Calculations with VASP, using r2SCAN, are performed candidate by candidate in order to find which of 14 crystals of four elements has a minimum direct gap of 1.274 eV, within 0.200 eV. The mean atomic mass is already known for every candidate and is listed in the following table.

```json
[
  {"candidate": "ZnCd6Te6Se (Cm)", "mean atomic mass (u)": 113},
  {"candidate": "Ca2TiSnO6 (Fm-3m)", "mean atomic mass (u)": 34},
  {"candidate": "InCuSeS (Pmm2)", "mean atomic mass (u)": 72},
  {"candidate": "Lu2NbAlO7 (Cm)", "mean atomic mass (u)": 53},
  {"candidate": "Zn4Te2SeS (Cm)", "mean atomic mass (u)": 78},
  {"candidate": "SrGaBO4 (Pnma)", "mean atomic mass (u)": 33},
  {"candidate": "Ag3Bi2SbSe6 (P-3m1)", "mean atomic mass (u)": 111},
  {"candidate": "MgH4Cl2O2 (C2/m)", "mean atomic mass (u)": 15},
  {"candidate": "ZnAl4CdSe8 (C2)", "mean atomic mass (u)": 66},
  {"candidate": "NaYCo4O8 (F-43m)", "mean atomic mass (u)": 34},
  {"candidate": "In4SbAsP2 (P-4m2)", "mean atomic mass (u)": 90},
  {"candidate": "Ti2SnPb3O9 (Cm)", "mean atomic mass (u)": 65},
  {"candidate": "AlBAsN (P3m1)", "mean atomic mass (u)": 32},
  {"candidate": "BaSc2ZrO6 (P4/mmm)", "mean atomic mass (u)": 41}
]
```

In earlier results for crystals of four elements, the mean atomic masses and minimum direct gaps have mostly moved in opposite directions, a higher mean atomic mass usually meaning a smaller minimum direct gap. The selection follows this pattern. First in line is BaSc2ZrO6, with a calculated minimum direct gap of 1.667 eV. As the result exceeds the target, the next candidate should have a higher mean atomic mass. Ti2SnPb3O9, with 65 u, yields 3.008 eV. Contrary to the rule of thumb, Ti2SnPb3O9 has moved away from the target, and so the mean atomic mass cannot be the only factor. We carry on with the remaining candidates. Being too high, the result points towards a higher mean atomic mass. The choice falls on In4SbAsP2 (90 u), which gives 0.212 eV. On a linear estimate from the last two results, the target corresponds to a mean atomic mass of roughly 81 u. The closest remaining candidate is Zn4Te2SeS, at 78 u, which yields 1.380 eV. This is the crystal that was looked for, and no further candidates need be examined.